Finding the biaxial strain in the (001) plane at which Si3N4 (I-43d) reaches a target volume per atom

In this protocol the biaxial strain in the (001) plane is varied until the volume per atom of Si3N4 (I-43d), calculated with PBEsol in VASP, matches 9.704 Å³ within 0.007 Å³. Within the present set of calculations, the setting can take only the values 0, +0.5, +1 and +1.5 %, and values in between are not accessible.

The search opens with a run at 0 %, which gives 9.613 Å³.

As the current result is too low and stretching a crystal usually gives it more volume, the search continues on the side this indicates, with +1 %. That run gives 9.701 Å³. With 9.701 Å³ at +1 %, the target of 9.704 Å³ is met, and the search ends after two runs.